## Finding a wanted maximum zone-centre phonon frequency without LO shift among crystals that contain silver

Among 11 crystals that contain silver, one is sought whose maximum zone-centre phonon frequency without LO shift equals 139.4 cm⁻¹ within 6.0 cm⁻¹. Each candidate is calculated in turn with PET-OMat-S in UPET.

Each candidate's mean atomic mass is known beforehand and appears in the following table.

```
candidate	structure	mean atomic mass (u)
Ti2Nb2Cu5Ag	P4mm	71
NiCuAgSn	Pmmm	87
NaAgH2S2	Pccm	33
MgAgP	P-62m	54
Co9CuAg2	Pm	67
SrAg2Te2	P-3m1	112
In2NiAg	F-43m	99
CuAg3	I4/mmm	97
CoCuAgSn	Pmm2	87
CoAgW4	R-3m	150
AlAg	WC type	67
```

In earlier results for crystals that contain silver, those with a higher mean atomic mass mostly had a lower maximum zone-centre phonon frequency without LO shift. The search relies on this trend when choosing candidates. The search begins with SrAg2Te2, and the calculation gives 124.2 cm⁻¹. The value falls short of the target. The next choice is CuAg3, which has a lower mean atomic mass of 97 u, and the calculation gives 171.8 cm⁻¹. A linear estimate from the last two results suggests a mean atomic mass of roughly 107 u. The closest remaining candidate is In2NiAg (99 u), which yields 142.6 cm⁻¹. This is close enough to the target of 139.4 cm⁻¹, and the search among the crystals ends here.